The task: find the biaxial strain in the (001) plane at which Ge2CSO (Cc) has an in-plane stress of 0.82 GPa, to within 0.20 GPa. We compute with PBE in GPAW. Runs are possible at -1.5, -0.75, +0.75 and +1.5 %, and at no other setting.

We start at −0.75 % and obtain −0.86 GPa.

The current result is too low. We use the fact that more stretching needs more tensile stress and choose +0.75 % as the next setting. This run gives 0.80 GPa. With this run the target 0.82 GPa is met within the tolerance. The search is complete after two runs.